The task: among 12 crystals of space group R-3m, find one with a minimum direct gap of 1.57 eV, within 0.10 eV. Each candidate is calculated in turn with PBEsol in Quantum ESPRESSO. The mean atomic mass of each candidate is already known:

```
candidate,mean atomic mass (u)
Ge2Pb3Te5,140.49
AuIrTe2,161.10
Li6SbAs,29.79
SrHgO2,80.05
ZnSnN2,53.03
NaGaF4,28.12
AlIn3Cd2O8,51.73
Pb5Te2Se3,152.81
YTlTe2,137.12
LaCdPO,74.57
Cs4HfSnCl12,69.68
RbLaO2,64.09
```

Earlier results for crystals of space group R-3m show a trend. Those with a higher mean atomic mass mostly have a smaller minimum direct gap. This guides the choice.

Candidate one is AlIn3Cd2O8. Its calculated minimum direct gap is 1.14 eV. Below target, so the search turns to a lower mean atomic mass. Li6SbAs has 29.79 u and gives 1.54 eV. That is close enough to 1.57 eV. The search ends after two runs.